Tuning the band gap of ZnAl2O4 (spinel) by biaxial strain in the (001) plane

For ZnAl2O4 (spinel), we want the biaxial strain in the (001) plane at which its band gap equals 6.217 eV within 0.020 eV. Runs with GLLB-SC in GPAW settle this. Before these calculations, the structures were relaxed with a different method, PBE. Calculations were possible only at -3, -1.5, 0, +1.5 and +3 %.

The search begins at -1.5 %, with a result of 6.571 eV. This is too high, but a single point does not show the direction, so we make a second run at -3 %. The result is 6.672 eV. A linear estimate from the last two runs puts the target near +3.8 %, so we run at +3 %, the closest setting available, and get 6.204 eV. That is close enough to the target of 6.217 eV, and the search stops after three runs.